We are looking among 8 crystals of space group P6_3/mmc for one with a density of 9.69 g/cm³, to within 0.20 g/cm³. Each candidate is calculated separately with MEAM in LAMMPS.

The table below lists the mean atomic mass of each candidate, which is already known.

```
candidate	mean atomic mass (u)
Al5Co2	36.11
TiPd3	91.78
LiMg2	18.52
Pt	195.08
NbC	52.46
Ti3Ni	50.57
Ni2Pd	74.60
Ti3Al	42.65
```

A useful guide for crystals of space group P6_3/mmc: in earlier results, a higher mean atomic mass mostly came with a higher density. We choose candidates with this in mind. For Ti3Al, the first candidate, the density is 4.17 g/cm³. Since we fell short, we look for a higher mean atomic mass. Ni2Pd, at 74.60 u, gives 9.70 g/cm³. The result lies within the tolerance, so this crystal is the one we wanted.